Using LAMMPS and rigid-ion Morse, a series of runs was performed on GeSnO4 (Pmn2_1) to locate the biaxial strain in the (010) plane at which its density equals 6.71 g/cm³ within 0.01 g/cm³. Runs can be carried out at -1, 0, +1 and +2 % and at no other settings.

The first run, at 0 %, gives 6.64 g/cm³. The result up to this point is too low. Given that stretching a crystal usually lowers its density, the setting -1 % is taken next, and it gives 6.71 g/cm³. The tolerance is satisfied with this run, which concludes the search after two runs.